# Searching crystals that contain manganese for a wanted density

Which of 10 crystals that contain manganese has a density of 13.370 g/cm³, within 0.200 g/cm³? The density is calculated with MACE-MPA-0 in MACE 0.3.16, one candidate at a time. The mean atomic mass of each candidate is already known and is listed below:

```
candidate            mean atomic mass (u)
MnFe2Ni7Ru2 (Pmmm)                     65
MnMoAsP (P3m1)                         64
NaMnO2 (C2/m)                          27
MnAlCu2 (Heusler)                      52
CaMn2Ge2 (I4/mmm)                      59
Nb2MnSi6 (C222)                        45
Mn2Co4NiPdO8 (C2/m)                    40
MnAl (CsCl type)                       41
MnHgF4 (P-43m)                         55
Mn2Au3Rh3 (P-4m2)                     126
```

For crystals that contain manganese, the mean atomic mass and the density mostly rise together in earlier results, with a higher mean atomic mass going with a higher density. The choice below follows this.

As a first candidate, MnAl gives 5.192 g/cm³.

With the value below the target, Mn2Au3Rh3 is chosen for its higher mean atomic mass of 126 u. It yields 13.419 g/cm³.

The search among the candidates therefore ends with this crystal, whose result lies within the tolerance.